For HgPb2Se3 (P-3m1), we search for the pressure that brings the lattice parameter c to 10.302 Å within 0.020 Å. Each run is a PBE calculation in GPAW. Only the settings 0, 1.5, 3 and 6 GPa can be computed, and the search is restricted to these values.

We start at 0 GPa and obtain 10.404 Å.

The result so far is too high, and pressure usually shortens the lattice parameters. On that basis the search continues with 1.5 GPa, which returns 10.293 Å.

This is within the tolerance, so the search ends here.